Target: a maximum zone-centre phonon frequency without LO shift of 575 cm⁻¹, within 20 cm⁻¹, for one of 10 crystals that contain indium. Calculations are done one at a time with MACE-MPA-0 in MACE.

From previous calculations, the bulk modulus of each candidate is listed below.

| candidate | structure | bulk modulus (GPa) |
|---|---|---|
| ScInCu2O4 | P2/m | 119.6 |
| In5AsP3N | R3m | 69.1 |
| ScInBi2O6 | R-3 | 91.1 |
| Sc2GaInSe6 | R3 | 57.2 |
| In2Ni3Sn | P-6m2 | 94.8 |
| GaIn2SbAs2 | I-4m2 | 48.6 |
| Ti4AlInO2 | P-6m2 | 155.6 |
| ScIn5N6 | Pmm2 | 111.4 |
| In4Sb3P | Pmm2 | 44.2 |
| Y3Sc2In3O12 | R3 | 147.9 |

Choice of candidate uses a trend from earlier results: among crystals that contain indium, those with a higher bulk modulus mostly have a higher maximum zone-centre phonon frequency without LO shift.

For Y3Sc2In3O12, taken first, the maximum zone-centre phonon frequency without LO shift is 619 cm⁻¹.

To bring the value down, ScInCu2O4 is chosen (bulk modulus 119.6 GPa, lower). Result: 620 cm⁻¹.

Contrary to the guide, ScInCu2O4 gives a result further from the target. The search goes on with the bulk modulus as a rough pointer only. Since the value is too high, a crystal with a lower bulk modulus is chosen next. This is ScIn5N6, with 111.4 GPa, and it gives 581 cm⁻¹.

ScIn5N6 meets the target with 581 cm⁻¹, after three runs.